We want the pressure of TlBiS2 (R-3m) to come to -0.78 GPa, within 0.10 GPa, and ask which isotropic strain achieves this. The answer comes from PBEsol calculations in the unnamed code. The choice is restricted to +0.6, +1.2, +1.8, +2.4 and +3 %, since these are the only settings at which a run can be made.

At +3 %, the starting point, the result is -3.45 GPa. So far the value is too low. Physics gives a clear hint here: compressing the lattice raises the pressure. Following that hint, we move to +2.4 % and obtain -2.88 GPa.

Drawing a straight line through the last two results, we expect the target at roughly +0.19 %. We run at +0.6 %, the closest available setting, and obtain -0.82 GPa. This meets the tolerance, and no further runs are needed.

For reference, every run from the steps above is collected in the following table, in the order in which it was made.

```
strain (%)	pressure (GPa)
3	-3.45
2.4	-2.88
0.6	-0.82
```